**Screening crystals of space group P6_3/mmc that contain oxygen for a target band gap**

This search looked for a crystal among 11 crystals of space group P6_3/mmc that contain oxygen whose band gap was 2.0 eV to within 0.2 eV. Each candidate was calculated separately with LAK in VASP 6.6.1. The crystal structures had been relaxed with r2SCAN before these calculations.

For each candidate, the mean atomic mass was known beforehand:

| candidate | mean atomic mass (u) |
|---|---|
| GeO2 | 34.88 |
| BaMnO3 | 48.05 |
| CuScO2 | 35.12 |
| TlCuO2 | 74.98 |
| ScGaO3 | 32.54 |
| AlCuO2 | 30.63 |
| Zn4AlInO7 | 39.64 |
| SiO2 | 20.03 |
| BaCoO3 | 48.85 |
| GaInO3 | 46.51 |
| GaCuO2 | 41.32 |

The choice was guided by earlier results for crystals of space group P6_3/mmc that contain oxygen: in most of them, a higher mean atomic mass came with a smaller band gap.

The first candidate was TlCuO2, with a band gap of 0.0 eV. The value was too low. The search moved to a lower mean atomic mass with BaCoO3 (48.85 u), which gave 0.0 eV. To bring the value up toward the target, ScGaO3 was taken next for its lower mean atomic mass of 32.54 u. The result was 3.8 eV. A straight line through the last two results put the target at a mean atomic mass of about 40.27 u. Of the remaining candidates, Zn4AlInO7 came nearest, with 39.64 u, and it gave 2.0 eV. Its result lay close enough to the target of 2.0 eV, so this was the crystal that was looked for.